The question addressed here is which of 12 crystals that contain tantalum has a minimum direct gap of 2.585 eV, within 0.080 eV. The minimum direct gap is calculated with LDA in GPAW 26.7.0 for one candidate at a time. Before these calculations were carried out, the crystal structures had been relaxed with a different method, PBEsol.

The table below lists the candidates together with their mean atomic mass, which is already known.

```json
[
  {"candidate": "ScTaO4", "structure": "Pc", "mean atomic mass (u)": 48.3},
  {"candidate": "TaSbO5", "structure": "Pmmm", "mean atomic mass (u)": 54.7},
  {"candidate": "KLiTa2O6", "structure": "Cmmm", "mean atomic mass (u)": 50.4},
  {"candidate": "TaSbO5", "structure": "I4mm", "mean atomic mass (u)": 54.7},
  {"candidate": "LuTaO4", "structure": "Cmmm", "mean atomic mass (u)": 70.0},
  {"candidate": "YTaO4", "structure": "P2_1", "mean atomic mass (u)": 55.6},
  {"candidate": "NaLiTa2O6", "structure": "Cmmm", "mean atomic mass (u)": 48.8},
  {"candidate": "Li4TaAlO6", "structure": "Amm2", "mean atomic mass (u)": 27.6},
  {"candidate": "Sr2TaBiO6", "structure": "C2/m", "mean atomic mass (u)": 66.1},
  {"candidate": "LaTaPb2O6", "structure": "C2/m", "mean atomic mass (u)": 83.0},
  {"candidate": "ScTaO4", "structure": "Cmmm", "mean atomic mass (u)": 48.3},
  {"candidate": "Ta3VS10", "structure": "Pm", "mean atomic mass (u)": 65.3}
]
```

Earlier results for crystals that contain tantalum show that those with a higher mean atomic mass mostly have a smaller minimum direct gap, and this trend guides the choice of candidates.

The search opens with LaTaPb2O6, for which the minimum direct gap comes to 1.844 eV. The result is too low, so a candidate with a lower mean atomic mass is needed, and LuTaO4, at 70.0 u, gives 2.611 eV. With this result, the crystal in question is identified as the one that was sought, after two runs in total.